## Finding the biaxial strain in the (0001) plane that gives CrMoC2 (P6_3/mmc) a chosen density

The aim is to set the biaxial strain in the (0001) plane so that CrMoC2 (P6_3/mmc) reaches a density of 8.01 g/cm³, to within 0.02 g/cm³. Calculations with PBEsol in Quantum ESPRESSO 7.5 are used for this. We can only run the calculations at -3, -2, -1 and 0 %.

To begin, we take -1 %. This yields 7.89 g/cm³. The current value is too low. It is known that stretching a crystal usually lowers its density. This points towards -3 %, which gives 8.14 g/cm³.

On a straight line through the last two results, the target lies at about -2.0 %. At -2 %, the nearest available setting, we get 8.01 g/cm³. The result falls within the tolerance. No further runs are needed.